The question here is at which strain along [001] under uniaxial stress the uniaxial stress of PbTe (rock salt) reaches −3.394 GPa, within 0.300 GPa. Calculations with r2SCAN in VASP are used to answer it. Calculations are available only at the following settings: -2.4, -1.2, +1.2 and +2.4 %.

A first calculation at +1.2 % yields 1.291 GPa.
With the result too high, we can rely on a simple physical fact: more stretching needs more tensile stress. The setting that this suggests next is −1.2 %, and it gives −1.526 GPa.
From a linear estimate based on the last two runs, the target should be reached near −2.8 %. The closest setting we can use is −2.4 %, and it yields −3.299 GPa.
The result lies within the tolerance of the target value, so no further runs are needed.